## Reaching a set strain normal to the plane in Li2TaNbO6 (R3) by changing the biaxial strain in the (0001) plane

For Li2TaNbO6 (R3), which biaxial strain in the (0001) plane brings the strain normal to the plane to −0.51 %, within 0.10 %? We calculate it with PBE, using VASP. The settings we can actually compute are -2, -1, +1 and +2 %, and no others.

Starting from −1 %, we obtain 0.59 %. The value so far is too high. Since a crystal that is stretched in a plane usually gets thinner across it, the next setting to try is +2 %, and it gives −1.06 %. A straight line through the last two runs reaches the target at about +1.0 %. The nearest available setting is +1 %, and it gives −0.55 %. This is close enough to −0.51 %, within the tolerance. The search ends after three runs.

Laid out in one table, in the order they were done, the runs look like this:

\begin{tabular}{lr}
\hline
strain (\%) & normal strain (\%) \\
\hline
-1 & 0.59 \\
2 & -1.06 \\
1 & -0.55 \\
\hline
\end{tabular}